The aim is to find the pressure at which the density of Al2Ga (I4/mmm) reaches 4.407 g/cm³, within 0.020 g/cm³. Calculations with PBE in SIESTA are used to answer this. Runs can be performed at 0, 2.5, 5 and 7.5 GPa, and at no settings in between.

A first calculation at 0 GPa returns 4.030 g/cm³. At this point the result is too low. It is known that pressure raises the density. This points the search toward 2.5 GPa, where the value is 4.168 g/cm³.

A linear estimate from the last two results places the target near 6.8 GPa, so the next run is at 7.5 GPa, the closest available setting. It yields 4.403 g/cm³. This is within the tolerance of the target, so the search ends here.